The biaxial strain in the (010) plane required for TaCu3As2I2 (Cmm2) to have a minimum direct gap of 0.837 eV, within a tolerance of 0.004 eV, is found through a series of WC calculations in FLEUR MaX-R8.1. A relaxation with PBEsol preceded these calculations and supplied the crystal structures. Runs can be carried out at -1.5, -0.75, 0, +0.75 and +1.5 %, and at no other setting.

The opening run is made at -1.5 % and gives 0.662 eV.

The value from the first run, made at the end of the available range, is too low. The search accordingly moves to the settings that remain on one side, beginning with 0 %, which gives 0.821 eV.

Continuing in the same direction, the next run at +1.5 % gives 0.840 eV.

This value lies within the tolerance of the target, so the search stops here.

An interpolation between the runs gives about +1.263 % for a value of precisely 0.837 eV.